Locating a prescribed Debye temperature within a set of crystals that contain lanthanum

Out of 13 crystals that contain lanthanum, one is sought whose Debye temperature equals 463.59 K within 10.00 K. The Debye temperature is computed candidate by candidate with SevenNet-l3i5 in SevenNet 0.13.0.

The table below lists the mean nearest-neighbour distance for each candidate. These values come from earlier calculations.

```
candidate   structure  mean nearest-neighbour distance (Å)
La3Pd2            R-3                               3.0082
LaLuY2O6           Pm                               2.2756
La2Hf2O7       Cmc2_1                               2.1218
NaLaHf2O6      P4/mmm                               2.2091
LaPt2Si2       I4/mmm                               2.6399
LaSbO4         Cmc2_1                               2.0596
LaLuAl2O6       Fm-3m                               2.0293
LaTiAsO6         P312                               1.9428
CaLaRu2O6       Fm-3m                               2.1452
LaYScAlO6          R3                               2.0302
LaAlPbO4         I4mm                               2.1176
La2ScInO6        C2/m                               2.1658
Na3CaLaSe4      P-43m                               2.8773
```

Earlier work on crystals that contain lanthanum links the mean nearest-neighbour distance to the Debye temperature inversely. Where the mean nearest-neighbour distance is larger, the Debye temperature mostly falls. This guides the selection.

For the first candidate, La3Pd2, the Debye temperature is 78.26 K. The value falls short of the target, so the search moves to a smaller mean nearest-neighbour distance. The next candidate, LaAlPbO4, has 2.1176 Å. It yields 346.51 K. This result is too low. A crystal with a smaller mean nearest-neighbour distance is taken next. This is LaTiAsO6, with a mean nearest-neighbour distance of 1.9428 Å, and it gives 458.12 K. This is the crystal that was looked for. No further candidate needs to be examined.